## Which biaxial strain in the (001) plane brings the density of CoPtSiGe (Pm) to its target value

At what biaxial strain in the (001) plane does the density of CoPtSiGe (Pm) come to 10.41 g/cm³, within 0.02 g/cm³? To answer this, we ran calculations with PBE in VASP at a sequence of settings. Our runs are restricted to -1.5, -0.75, 0, +0.75 and +1.5 %, which means any answer must come from among these points.

Our starting point was 0 %, where the calculation gave 10.26 g/cm³. The value obtained so far was too low, and since stretching a crystal usually lowers its density, the search moved to −1.5 %, which gave 10.42 g/cm³. The result matches the target of 10.41 g/cm³ within the tolerance, and with two runs made the search was finished.